To locate the biaxial strain in the (001) plane at which In4SbAs2P (Pmm2) attains a density of 5.153 g/cm³ within 0.010 g/cm³, we performed PET-OMat-S calculations in UPET at several settings. Runs are available at -2.4, -1.2, 0, +1.2 and +2.4 % and at no other setting.

At 0 %, the starting point of the search, the result is 5.202 g/cm³.

As the current result is too high and stretching a crystal usually lowers its density, the search continues on the side this indicates, with +1.2 %. That run gives 5.146 g/cm³.

Since this falls inside the tolerance, the search ends, after two runs in total.